This entry documents a search for the strain along [110] under uniaxial stress at which SrLi4Se2Br2 (P4/mmm) attains a volume per atom of 25.08 Å³ (tolerance 0.02 Å³), using PET-OMAD-S in UPET 0.3.1. Results exist for the settings -1.5, -0.75, 0, +0.75 and +1.5 % only. Intermediate settings were not computed.

The first run, at 0 %, gives 24.96 Å³.

As stretching a crystal usually gives it more volume, and the value obtained so far was too low, the search continued with +0.75 %. The result was 25.05 Å³.

The last step moved in the right direction but not far enough. The next run, at +1.5 %, gives 25.13 Å³.

For this entry no available setting is accepted. The target, 25.08 Å³, falls between the results at +0.75 % and +1.5 %, two neighbouring settings, and neither is within the tolerance. The closest value, 25.05 Å³, comes from +0.75 %. On a straight line between the two results the target corresponds to about +1.03 %.

All of the runs described in this section appear in the table below, ordered as they were performed.

```
strain (%),volume per atom (Å³)
0,24.96
0.75,25.05
1.5,25.13
```